Goal: find the biaxial strain in the (100) plane at which the volume per atom of GeSiC2 (P-4m2) is 11.262 Å³, give or take 0.040 Å³. The calculations are done with PET-OMat-S+D3(BJ) in UPET 0.3.1. Only a fixed set of settings is available for runs, namely -2, -1, 0, +1 and +2 %.

At 0 %, the first calculation gives 11.056 Å³. The value so far is too low. Since stretching a crystal usually gives it more volume, the next setting to try is +1 %, and it gives 11.245 Å³. The target of 11.262 Å³ is met within the tolerance, and the search ends here.